At what pressure does the volume per atom of SnPb (I-4m2) reach 29.4 Å³ within 0.1 Å³? Runs with PBE in GPAW settle this. Calculations are available only at 0, 1, 2 and 4 GPa, so the answer must be chosen from these settings.

At 1 GPa, the starting point, the result is 30.0 Å³.

The value so far is too high. Since pressure lowers the volume per atom, the next run uses 2 GPa, which gives 29.4 Å³.

This meets the target: at 2 GPa, the value is 29.4 Å³, found after two runs.